# Which strain along [1-100] under uniaxial stress gives ScInN2 (R-3m) the wanted mean nearest-neighbour distance

Here I determine the strain along [1-100] under uniaxial stress at which ScInN2 (R-3m) reaches a mean nearest-neighbour distance of 2.2659 Å, within 0.0007 Å, by calculation with PBEsol in CP2K. I can only carry out calculations at 0, +1.5, +3 and +4.5 % and at no other setting.

A first run at 0 % yields 2.2680 Å.

Starting from the extreme setting gave a value that is too high, so I move inward to +1.5 %. The result is 2.2645 Å.

The target of 2.2659 Å lies between the results for 0 % and +1.5 %, which are neighbouring settings, but neither result is within the tolerance. The closest is +1.5 %, with 2.2645 Å. A straight line between the two results reaches the target at about +0.9 %.